The aim was a lattice parameter c of 10.346 Å for Zn2HgTe2Se (P3m1), within 0.020 Å, by varying the pressure. Calculations used Stillinger-Weber in LAMMPS. Only 0, 2, 4 and 6 GPa are available as settings for the runs.

At 0 GPa, the result is 10.697 Å. It is known that pressure usually shortens the lattice parameters. The result so far was too high, so the next setting was 2 GPa. This gave 10.585 Å. The linear estimate is 6.3 GPa. The nearest setting we can use is 6 GPa. It gives 10.360 Å. The result is close enough to 10.346 Å, so no further runs were needed.

All runs described above are collected in the following table, in order.

```
pressure (GPa)   c (Å)
0               10.697
2               10.585
6               10.360
```